The aim was to find, among 11 crystals that contain germanium, one whose minimum direct gap is 0.541 eV to within 0.100 eV, calculating candidates one after another with PBE in VASP 6.6.1. We took structures that had already been relaxed with PBEsol.

The mean atomic mass, already known for every candidate, is listed below.

```json
[
  {"candidate": "ZrTiGe2O6 (I4mm)", "mean atomic mass (u)": 38.0},
  {"candidate": "Sc2GeS4 (I-4m2)", "mean atomic mass (u)": 41.5},
  {"candidate": "Si2Ge3SnN8 (Pm)", "mean atomic mass (u)": 36.1},
  {"candidate": "Si2GeSnO8 (P2/m)", "mean atomic mass (u)": 31.3},
  {"candidate": "RbGeCl3 (P2_1/m)", "mean atomic mass (u)": 52.9},
  {"candidate": "Si2Ge3Sn (Imm2)", "mean atomic mass (u)": 65.5},
  {"candidate": "Hf2GeSnO8 (Immm)", "mean atomic mass (u)": 56.4},
  {"candidate": "GeSnSeS (R3m)", "mean atomic mass (u)": 75.6},
  {"candidate": "HfSi4GeN8 (Pm)", "mean atomic mass (u)": 34.0},
  {"candidate": "Si3GeO8 (Cmmm)", "mean atomic mass (u)": 23.7},
  {"candidate": "ZrSiGe2O8 (Cmm2)", "mean atomic mass (u)": 32.7}
]
```

For crystals that contain germanium, earlier results show a smaller minimum direct gap mostly where the mean atomic mass is higher, so this trend guides the search. A first calculation for RbGeCl3 yields a minimum direct gap of 3.611 eV. The result exceeds the target, so the next choice was GeSnSeS, with its higher mean atomic mass of 75.6 u. It gives 0.177 eV. The result is under the target, so the next choice was Si2Ge3Sn, with its lower mean atomic mass of 65.5 u. It gives 0.576 eV. The target, 0.541 eV, is thus matched within the tolerance, and the search ends with this crystal after three runs.